# Identifying a candidate with the required ionisation energy among films that contain indium

The aim is to find which of 14 films that contain indium has an ionisation energy of 5.142 eV, to within 0.080 eV. The ionisation energy is calculated for one candidate at a time with r2SCAN in GPAW 26.7.0.

The candidates and their band gap, as obtained in earlier calculations, are tabulated below.

| candidate | crystal structure | film | band gap (eV) |
|---|---|---|---|
| Cs2NaInCl6(110) | Fm-3m | 7.4 Å | 3.883 |
| AlIn2Sb3(100) | I-4m2 | 9.1 Å | 1.001 |
| Na3In2CoO6(010) | C2/m | 9.4 Å | 1.065 |
| AlIn2Sb2As(010) | Imm2 | 19.8 Å | 0.692 |
| InAgS2(110) | I-42d | 8.4 Å | 1.583 |
| AlInSbP(11-20) | R3m | 8.5 Å | 1.402 |
| Ga2InAs3(010) | Cmc2_1 | 3.5 Å | 2.020 |
| Al2InBP4(11-20) | P3m1 | 7.5 Å | 1.596 |
| InAs(110) | zinc blende | 10.7 Å | 0.946 |
| AlInAsP(11-20) | P3m1 | 6.2 Å | 1.429 |
| GaInTeS2(010) | Imm2 | 15.0 Å | 2.116 |
| AlIn2SbP2(11-20) | P-3m1 | 3.8 Å | 0.188 |
| GaInAs2(11-20) | R3m | 10.4 Å | 1.112 |
| In2O3(0001) | R-3c | 7.4 Å | 2.081 |

Previous results show a tendency, within films that contain indium, for a larger band gap to go with a higher ionisation energy. This informs the order in which candidates are examined.

GaInTeS2(010) is taken first, and its ionisation energy is 5.510 eV. Since the result is above the target, Al2InBP4(11-20) is chosen next for its smaller band gap of 1.596 eV. Its result is 5.454 eV. The result lies above the target. The next choice, GaInAs2(11-20), has a smaller band gap of 1.112 eV and gives 5.141 eV. The result is within tolerance of the target, which identifies this as the crystal sought.